Search over 12 crystals that contain phosphorus for a formation energy of −0.462 eV/atom within 0.050 eV/atom. Method: PBEsol in VASP, one candidate per run. Earlier calculations give the volume per atom of each candidate:

| candidate | structure | volume per atom (Å³) |
|---|---|---|
| GaAlP2 | Pmm2 | 20.29 |
| VPO5 | C2/c | 11.36 |
| Zr4PN3 | Pm-3m | 13.45 |
| Ga2InP3 | P3m1 | 21.80 |
| Mg4PbSb2P2 | P4/mmm | 26.39 |
| In6AsP5 | Pm | 25.84 |
| K4PI | R-3m | 43.15 |
| AlGaInP3 | Imm2 | 21.87 |
| FeNiP | P-62m | 10.55 |
| Al3GaAs2P2 | P3m1 | 21.59 |
| Al2PN | Pmc2_1 | 14.72 |
| Al2In3SbP4 | Cm | 24.92 |

The choice is guided by earlier results for crystals that contain phosphorus: a larger volume per atom mostly means a higher formation energy.

The first candidate is VPO5, with a formation energy of −2.282 eV/atom. Too low, hence Mg4PbSb2P2, with volume per atom 26.39 Å³, which is larger. It gives −0.190 eV/atom. A linear estimate places the target near a volume per atom of 24.44 Å³. Of the remaining candidates, Al2In3SbP4 (24.92 Å³) is closest and yields −0.257 eV/atom. Too high. Next is AlGaInP3, whose volume per atom is smaller (21.87 Å³). Result: −0.375 eV/atom. A straight line through the last two results puts the target at a volume per atom of about 19.62 Å³. Nearest among those left is GaAlP2 (20.29 Å³), which gives −0.485 eV/atom. The result meets −0.462 eV/atom within the tolerance, and this crystal is the one looked for.